# Pressure as a control parameter for the density of states near the Fermi level of Sc (hcp)

For Sc (hcp), the pressure is sought at which the density of states near the Fermi level comes to 1.95 states/eV per atom, with a tolerance of 0.01 states/eV per atom. Each run is a PBE calculation in Quantum ESPRESSO 7.5. Calculations are available only at 0, 1.5, 3 and 4.5 GPa.

The initial run is made at 0 GPa and gives 2.01 states/eV per atom. A value that is too high at the extreme setting of the range leaves only one direction open. The search continued with 3 GPa and obtained 1.90 states/eV per atom. A straight line through the previous two results crosses the target at about 1.6 GPa. Taking the nearest available setting, 1.5 GPa, yields 1.95 states/eV per atom. The value falls within the tolerance, which ends the search after three runs.